Search over pressure for SiO2 (rutile). Target band gap: 5.548 eV ± 0.020 eV. Method PBE, program ABINIT. We can compute at 0, 2.5, 5 and 7.5 GPa, and at no setting in between.

Run 1: 0 GPa, result 5.141 eV. Too low on the first run, which already used an extreme setting. The search can only continue on the opposite side. 2.5 GPa gives 5.278 eV.

Straight-line estimate: 7.4 GPa. Next run at 7.5 GPa, the nearest available, returns 5.543 eV. The target is met within tolerance after three runs. No further runs.